**A wanted density among crystals of space group Fmmm that contain silicon: work so far**

I have 11 crystals of space group Fmmm that contain silicon to choose from, and I want one with a density of 10.339 g/cm³ within 0.300 g/cm³. I compute the density for one candidate at a time, with PBEsol in GPAW 26.7.0. For every candidate I already have the mean atomic mass, given in this table.

| candidate | mean atomic mass (u) |
|---|---|
| TiTaZnSi | 80.6 |
| Pt6Si2Ge | 144.4 |
| W2MoSi6 | 70.2 |
| CdAuSi | 112.5 |
| CdPdSi | 82.3 |
| FeSiGe | 52.2 |
| HfSiO4 | 45.1 |
| TaW2Si6 | 79.7 |
| SiGeO4 | 27.5 |
| SiSn | 73.4 |
| SiGe | 50.4 |

Earlier results for crystals of space group Fmmm that contain silicon show that those with a higher mean atomic mass mostly have a higher density, and I used this to guide my choice.

The first calculation, for SiGeO4, gives 2.298 g/cm³.

The value is below the target. I therefore chose CdPdSi, with its higher mean atomic mass of 82.3 u, and got 8.229 g/cm³.

Drawing a straight line through the two latest results suggests a mean atomic mass of roughly 101.8 u. The closest remaining crystal is CdAuSi, at 112.5 u, which yields 10.142 g/cm³.

This crystal meets the target of 10.339 g/cm³, and I stopped the search here.